Using Quantum ESPRESSO 7.5 with PBEsol, we search for the pressure at which the shear modulus of CsBr (CsCl type) equals 15.5 GPa, allowing 0.7 GPa. Runs can be performed at 0, 2, 4 and 8 GPa, but not at any intermediate setting.

A first run at 0 GPa gives 9.5 GPa. Starting from an extreme setting, the first result came out too low. This leaves the settings on one side only, and the next run, with 2 GPa, yields 14.1 GPa.

Not far enough yet. Continuing to 4 GPa gives 17.7 GPa. We close the search with 2 GPa as the best setting, at 14.1 GPa, though it is outside the tolerance. The target of 15.5 GPa lies between the results for the neighbours 2 GPa and 4 GPa, and a straight line between them meets it at about 2.8 GPa.